Our aim is to tune the biaxial strain in the (001) plane until the longitudinal speed of sound of BaSe (rock salt) equals 3.69 km/s within 0.01 km/s, with every step computed using PBEsol in Quantum ESPRESSO 7.5. Runs can be made at -1, -0.5, 0, +0.5 and +1 %, but not at values in between or beyond these.

At 0 %, the initial run gives a value of 3.73 km/s.

Because the value exceeds the target and one point alone does not reveal the trend, we add a run at +0.5 %, which yields 3.69 km/s. This meets the target of 3.69 km/s within the tolerance, and so the search is finished.